# Screening of crystals of space group Pm that contain sulfur for a target band gap

The question addressed is which of 8 crystals of space group Pm that contain sulfur has a band gap of 2.9 eV, within 0.1 eV. The band gap is calculated one candidate at a time with PBEsol in GPAW. All calculations were performed on structures previously relaxed with r2SCAN.

The following table gives the mean atomic mass, already known, for each candidate.

```
candidate   mean atomic mass (u)
ZnCd3S4                    66.36
Cd4TeSeS2                  90.04
Mg3Zn2CdS6                 42.37
KNaH2S2                    21.37
ZnCdSeS                    72.21
Zn4TeSeS2                  66.53
KNaH2SeS                   29.19
TaNbS5                     62.02
```

In choosing candidates, use is made of earlier results for crystals of space group Pm that contain sulfur, in which a smaller band gap was mostly found where the mean atomic mass was higher.

A first calculation was made for Zn4TeSeS2, giving 0.6 eV.

To bring the result up, a candidate with a lower mean atomic mass is needed. The next calculation is for KNaH2S2, with a mean atomic mass of 21.37 u, and gives 2.9 eV.

The result matches the target, 2.9 eV, and this crystal is accepted. The search is completed after two runs.